This section describes a search for the strain along [010] under uniaxial stress that brings the volume per atom of Ba2SI2 (Ibam) to 44.05 Å³, within 0.04 Å³. All runs use PET-MAD-S 1.6 in UPET. The set of admissible settings is restricted to -3, -1.5, 0, +1.5 and +3 %.

At +1.5 %, the starting point, the calculation returns 44.60 Å³. With the value too high, the relation that stretching a crystal usually gives it more volume determines the side on which to continue. The run at -1.5 % returns 44.23 Å³. Fitting a straight line to the two most recent runs gives an estimate of about -3.0 %. The nearest setting that can be used is -3 %, where the result is 44.06 Å³. This is sufficiently close to 44.05 Å³, and the search concludes at this point.